### A search of crystals of space group R-3c for a specified band gap

From 11 crystals of space group R-3c, a crystal is to be identified whose band gap is 6.94 eV, within 0.20 eV. The band gap is obtained one candidate at a time from G0W0@PBE calculations in VASP. All calculations use crystal structures that had previously been relaxed with PBE.

The mean atomic mass is known for every candidate and is given in the following table.

| candidate | mean atomic mass (u) |
|---|---|
| GaBO3 | 25.7 |
| ZnCO3 | 25.1 |
| MgCO3 | 16.9 |
| AlF3 | 21.0 |
| ScBO3 | 20.8 |
| LaAlO3 | 42.8 |
| CdCO3 | 34.5 |
| WO3 | 58.0 |
| InBO3 | 34.7 |
| Al2O3 | 20.4 |
| YAlO3 | 32.8 |

Among crystals of space group R-3c, the band gap has in earlier results mostly fallen as the mean atomic mass rises, and the search is guided accordingly. Starting with WO3, the calculated band gap is 1.04 eV. As the value falls short of the target, the next candidate should have a lower mean atomic mass. This is YAlO3, at 32.8 u, which gives 7.06 eV. This crystal therefore satisfies the condition, and the search ends after two runs.